### Finding the pressure that gives NaCNO (R3m) the wanted density

The target is a density of 2.33 g/cm³ for NaCNO (R3m), within 0.02 g/cm³. I varied the pressure and calculated each setting with r2SCAN in GPAW. Any run would have to use one of 0, 2, 4 and 8 GPa.

At 4 GPa, the first result is 2.16 g/cm³.

The current value is too low. The relevant fact here is that pressure raises the density. Following it, the next setting is 8 GPa. That run gives 2.32 g/cm³.

This one is within the tolerance. The search is finished.